The question here is which of 14 crystals that contain tungsten has a density of states near the Fermi level of 0.204 states/eV per atom, to within 0.020 states/eV per atom. We calculate the density of states near the Fermi level for one candidate at a time with r2SCAN in the unnamed plane-wave code. Before these calculations, all structures had been relaxed using PBEsol. The table below gives the mean atomic mass of each candidate, which is already known.

| candidate | structure | mean atomic mass (u) |
|---|---|---|
| TiWSi2Ge2 | F222 | 72 |
| W2CO | P3m1 | 99 |
| ReW3 | P2/m | 184 |
| YbHfWO6 | P4mm | 70 |
| WMo4C5 | Amm2 | 63 |
| VWO5 | Amm2 | 45 |
| WGeO5 | Amm2 | 48 |
| CuW | R-3m | 124 |
| Ta2W2CN3 | P3m1 | 98 |
| TaV2WC4 | C2/m | 64 |
| HfWN2 | P-6m2 | 98 |
| Ti2Ru3W | P4/mmm | 97 |
| Co3W3Si2GeSn | Pm | 98 |
| WMo | Pmm2 | 140 |

Previous results for crystals that contain tungsten point to a trend: a higher mean atomic mass mostly comes with a higher density of states near the Fermi level. The search follows this trend.

1. A first calculation, for TiWSi2Ge2, yields a density of states near the Fermi level of 0.346 states/eV per atom.
2. The result is too high. Choosing a lower mean atomic mass, we take VWO5, whose mean atomic mass is 45 u, and get 0.217 states/eV per atom.

The result meets the target of 0.204 states/eV per atom, so this is the crystal we wanted.